Using UPET 0.3.1 at the PET-MAD-S 1.6 level, we search for the share of Na replaced by Ag that brings the volume per atom of Na3CuI4 (P-43m) to 34.85 Å³ within 0.30 Å³. The accessible settings are limited to 0, 33.3, 66.7 and 100 %.

A first calculation at 33.3 % returns 36.62 Å³. The value exceeds the target. Since a single run gives no direction, we try 0 % next, obtaining 38.67 Å³. Linear estimation from the last two points suggests about 62 %, so 66.7 % is run next, yielding 34.81 Å³. The result agrees with the target of 34.85 Å³ within the tolerance, and the search is complete.

For reference, each run is given below in chronological order.

```
share replaced (%)  volume per atom (Å³)
33.3                               36.62
0                                  38.67
66.7                               34.81
```